Using Quantum ESPRESSO and rev-vdW-DF2, the band gap of 10 crystals of space group P2_1/c is calculated one candidate at a time until a value of 1.52 eV within 0.07 eV is found. Earlier calculations give the volume per atom of every candidate, as listed in the following table.

```
candidate  volume per atom (Å³)
InCl3                      28.7
GeBr4                      34.3
Ge2SeS                     22.2
Ge3Cl8                     24.3
GeS2                       24.2
SnBr4                      36.4
GeSeS                      25.9
InBr3                      34.5
PdSeS                      20.3
InI3                       43.5
```

Earlier results for crystals of space group P2_1/c show that those with a larger volume per atom mostly have a larger band gap. For crystals of space group P2_1/c, this is used to guide the choice.

A value of 0.87 eV is calculated for the first candidate, Ge2SeS. As the last value lies below the target, InCl3, with a larger volume per atom of 28.7 Å³, follows. It yields 2.80 eV. A straight line through the last two results puts the target at a volume per atom of about 24.4 Å³. Of the remaining candidates, Ge3Cl8 comes nearest (24.3 Å³) and gives 1.51 eV. This crystal is therefore the one sought, and the search ends after three runs.